We want the pressure at which the lattice parameter a of CsPbI2Cl (Pmmm) comes to 4.704 Å, give or take 0.020 Å, and we are finding it with PBE in Quantum ESPRESSO 7.5. We can carry out the calculations at 0, 1, 2, 3 and 4 GPa, and at no other settings.

First up is the run at 2 GPa, which gives 4.443 Å. Our current value is too low, and pressure usually shortens the lattice parameters. That tells us which side to search, so the next setting was 1 GPa, giving 4.560 Å. A linear estimate from the last two runs points to about −0.2 GPa. The nearest available setting is 0 GPa, and it gives 4.700 Å. That is within the tolerance, so the search ends here after three runs.